To determine which of 11 crystals of space group P4/mmm has a maximum zone-centre phonon frequency without LO shift of 228.6 cm⁻¹ (tolerance 20.0 cm⁻¹), successive optB88-vdW calculations were performed in CP2K, one candidate at a time.

Prior calculations have established the volume per atom of all the candidates, and we summarise them as follows.

\begin{tabular}{lr}
\hline
candidate & volume per atom (Å³) \\
\hline
LiCuCl2 & 16.97 \\
TiAlPt2 & 15.09 \\
Al2NiPt & 13.43 \\
CsRbIBr & 50.13 \\
ZnPt & 14.80 \\
CdPbS2 & 24.51 \\
HfWCN & 11.12 \\
SnPbTeS & 31.52 \\
AlGaCo2 & 11.80 \\
ZrNbN2 & 11.47 \\
LiCuH2 & 7.50 \\
\hline
\end{tabular}

In previous work on crystals of space group P4/mmm, crystals with a larger volume per atom were found for the most part to have a lower maximum zone-centre phonon frequency without LO shift. This observation informed the order in which candidates were examined. For the first candidate, TiAlPt2, the calculation gave 319.7 cm⁻¹. The result lies above the target. The next candidate, CdPbS2, has a larger volume per atom (24.51 Å³) and gave 169.0 cm⁻¹. A linear estimate based on the two latest results puts the target near a volume per atom of 20.78 Å³. The nearest remaining candidate is LiCuCl2, with 16.97 Å³, which yielded 222.3 cm⁻¹. This crystal thus satisfies the target of 228.6 cm⁻¹ and concludes the search.